**Screening crystals with the rock-salt structure for a given heat capacity at 300 K**

Which of 12 crystals with the rock-salt structure has a heat capacity at 300 K of 26.27 J/(K·mol of atoms), within 0.30 J/(K·mol of atoms)? The heat capacity at 300 K is calculated with PET-OMAD-S in UPET, one candidate at a time. Earlier calculations provide the volume per atom for each candidate, as listed in the table.

| candidate | volume per atom (Å³) |
|---|---|
| KBr | 35.11 |
| BaSe | 35.31 |
| ScP | 18.05 |
| PbS | 25.74 |
| YN | 14.30 |
| MgO | 9.38 |
| ScN | 11.14 |
| YAs | 23.76 |
| KF | 18.71 |
| ZrN | 11.78 |
| ZrC | 12.72 |
| MgS | 17.35 |

In earlier results for crystals with the rock-salt structure, the volume per atom and the heat capacity at 300 K mostly rise together. A larger volume per atom thus points to a higher heat capacity at 300 K. This guides the choice.

For YN, the first candidate, the heat capacity at 300 K is 21.10 J/(K·mol of atoms).

This lies below the target. We therefore try KBr, whose volume per atom is larger, at 35.11 Å³. Its result is 26.09 J/(K·mol of atoms).

This meets the target of 26.27 J/(K·mol of atoms), so the search ends here.